In this protocol the density of 10 crystals that contain selenium is calculated one crystal after the other with r2SCAN in VASP 6.6.1 until one of them reaches 4.970 g/cm³ within 0.090 g/cm³.

To guide the search, we use the mean atomic mass, which is known for each candidate and is shown below.

```
candidate      structure  mean atomic mass (u)
Zn6Se5S               Cm                 68.27
Ag2HgSiTeSe2O         Cm                 93.24
Mg6Te5Se            Cmmm                 71.90
AlCuSe2            P-4m2                 62.12
Ca8MgCdSe10         P3m1                 62.35
Ag4TeSeS4             Cm                 76.63
Pb6Te2Se3S            Cm                147.28
Ga2Se3                Cc                 75.27
Zr2Sn2SeS7            Cm                 60.27
K2Cu2TeSe           P4mm                 68.64
```

The choice of candidate follows a trend seen in earlier results for crystals that contain selenium: where the mean atomic mass is higher, the density is mostly higher as well. We begin with AlCuSe2, and the calculation gives 4.785 g/cm³. Since the result lies below the target, we turn to a crystal with a higher mean atomic mass, namely K2Cu2TeSe at 68.64 u. It gives 4.559 g/cm³. The calculation for K2Cu2TeSe does not follow the rule of thumb and leaves the value further from the target. The mean atomic mass is therefore not the sole factor, and the search continues. Since the result lies below the target, we turn to a crystal with a higher mean atomic mass, namely Ag4TeSeS4 at 76.63 u. It gives 6.381 g/cm³. The straight line through the last two results hits the target near 70.44 u in mean atomic mass. Of the crystals left, Mg6Te5Se is nearest, with 71.90 u. It comes out at 4.708 g/cm³. This is too low, so the next candidate should have a higher mean atomic mass. We choose Ga2Se3, whose mean atomic mass is 75.27 u, and obtain 4.971 g/cm³. That agrees with the target of 4.970 g/cm³ closely enough, so this is the crystal in question, and the search stops.